Among 11 crystals of three elements, one is sought whose formation energy is −1.263 eV/atom within 0.070 eV/atom. Calculations with PBEsol in the unnamed plane-wave code are run on one candidate after another. Here is the volume per atom of each candidate, from earlier calculations.

\begin{tabular}{lrr}
\hline
candidate & structure & volume per atom (Å³) \\
\hline
Ga3In2Sb5 & R3m & 31.0 \\
Si2Ge3Pb & I-4m2 & 24.2 \\
HfMoSi & P3m1 & 17.3 \\
Ge5SnSe6 & Pm & 22.8 \\
Nb3CN2 & Amm2 & 11.5 \\
YSc2N3 & Immm & 12.2 \\
MgZn2Cu & P4/mmm & 14.6 \\
MgSc3O & Pm-3m & 17.5 \\
Ti3TaGe2 & I4mm & 15.8 \\
Ta2VN3 & P-6 & 10.5 \\
Al2SnO4 & Ama2 & 14.0 \\
\hline
\end{tabular}

Earlier results for crystals of three elements show that those with a larger volume per atom mostly have a higher formation energy. We use this to choose the next candidate.

1. For Al2SnO4, the first candidate, the calculation gives −2.499 eV/atom.
2. The value falls short, so we pick Si2Ge3Pb, with a larger volume per atom of 24.2 Å³. Its result is 0.171 eV/atom.
3. Drawing a straight line through the last two results, the target should lie near a volume per atom of 18.7 Å³. The closest remaining candidate is MgSc3O (17.5 Å³), which gave −1.297 eV/atom.

That matches −1.263 eV/atom within the tolerance, so this is our crystal.